Which of 12 crystals that contain oxygen has a volume per atom of 15.214 Å³, within 0.200 Å³? This is answered by calculating the volume per atom of one candidate at a time, with PBE in VASP 6.6.1.

The following table shows the mean atomic mass of all candidates, known in advance.

```
candidate    structure  mean atomic mass (u)
Sr2GaAuO4       P4/mmm                  63.2
Sr7CaSn8O24      Pm-3m                  49.7
LiV2O4          spinel                  24.7
NaSc2CuO4         C2/m                  30.1
LiNbSO            Pmm2                  37.0
BaSrTi2O6         P4mm                  41.7
Ca2AgOsO6        Fm-3m                  47.4
LaNbO4            P2/c                  49.3
Zn4SiGeO8          I-4                  35.0
Zr4H7O           P-43m                  32.3
NaHO              Pbcm                  13.3
Mg2HfTiO6        Fm-3m                  37.1
```

Within crystals that contain oxygen, previous results show a link between the two properties: a higher mean atomic mass mostly means a larger volume per atom. The next candidate is chosen with this in mind.

The search starts with LiV2O4, whose volume per atom turns out to be 10.091 Å³.

That is below the target. The next candidate therefore has a higher mean atomic mass: Sr2GaAuO4, at 63.2 u, which gives 15.234 Å³.

With this result the search is complete. It took two runs in total.